### Finding a target elastic constant C12 among crystals that contain bismuth

We search 10 crystals that contain bismuth for an elastic constant C12 of 45 GPa within 2 GPa, running LDA in CP2K 2026.2 on one candidate after another.

The following table gives the volume per atom of the candidates, taken from earlier calculations.

\begin{tabular}{lrr}
\hline
candidate & structure & volume per atom (Å³) \\
\hline
Sc3BBi & Pm-3m & 19.13 \\
BiSbSe3 & R3m & 26.40 \\
GeBi2Se4 & R-3m & 24.30 \\
Al4Bi2SbAs & P-42m & 27.88 \\
BiBrO & P4/nmm & 20.04 \\
GeBi2Sb2Te7 & P-3m1 & 31.02 \\
BiClO & P4/nmm & 18.02 \\
Ca4Bi2O & I4/mmm & 24.86 \\
BiIO & P4/nmm & 23.77 \\
GeBi2Te3S & R3m & 28.73 \\
\hline
\end{tabular}

Among crystals that contain bismuth, those with a larger volume per atom mostly have a lower elastic constant C12, according to earlier results. We use this to choose the next candidate.

First, Al4Bi2SbAs yields 41 GPa.

The result falls short of the target. We move to a smaller volume per atom and take BiSbSe3 (26.40 Å³), which yields 28 GPa.

The result for BiSbSe3 moves away from the target, against the rule of thumb, so volume per atom is not the only factor. The search continues. To raise the value, we pick a crystal with a smaller volume per atom, BiIO at 23.77 Å³. It gives 46 GPa.

This crystal satisfies the target of 45 GPa within the tolerance, and the search closes after three runs.